Selecting by effective hole mass among crystals of two elements

I sought, among 8 crystals of two elements, a crystal with an effective hole mass of 0.51 mₑ within 0.08 mₑ. The effective hole mass was computed with r2SCAN+D3(BJ) in GPAW, one candidate at a time. The crystal structures used here had previously been relaxed with r2SCAN.

From earlier calculations, the band gap of each candidate is already known. I list these values in the following table.

```
candidate       band gap (eV)
K3Sb (Fm-3m)             1.33
Cu2S (Pn-3m)             1.66
K3Bi (Fm-3m)             0.75
Ag2S (Pn-3m)             1.92
BiCl3 (P6_3/m)           3.43
Li2S (Pn-3m)             3.39
Cs2S3 (Cmc2_1)           1.66
Li2S3 (Cmc2_1)           1.79
```

My choice is guided by earlier results for crystals of two elements, in which those with a larger band gap mostly also show a larger effective hole mass.

For Ag2S, the first candidate, I obtain 0.63 mₑ. The result is above the target. Moving to a smaller band gap, I took Cu2S, at 1.66 eV, which gives 0.55 mₑ. This is the crystal I was looking for, so the search ends here, after two runs.